Among 8 crystals of space group I-42m that contain oxygen, we look for one with a density of 8.0 g/cm³, within 0.1 g/cm³, calculating the density with PBEsol in VASP for one candidate at a time.

The mean atomic mass of each candidate is already available, as the following table shows.

```
candidate	mean atomic mass (u)
Zr2HfSiO8	43
Pd4SeO3	69
LaAl2SbO6	41
BaCaHf2O6	63
ZrHf3O8	63
RbLaSn2O6	56
BaCaTi2O6	37
ZrHf2SiO8	50
```

Earlier results for crystals of space group I-42m that contain oxygen show that those with a higher mean atomic mass mostly have a higher density, and we use this to guide the choice among them.

First in line is BaCaHf2O6. Its density is 7.8 g/cm³. This is too low, so we turn to a crystal with a higher mean atomic mass: Pd4SeO3, whose mean atomic mass is 69 u. It gives 8.0 g/cm³. This is close enough to 8.0 g/cm³ to satisfy the tolerance, and we take this crystal as the result.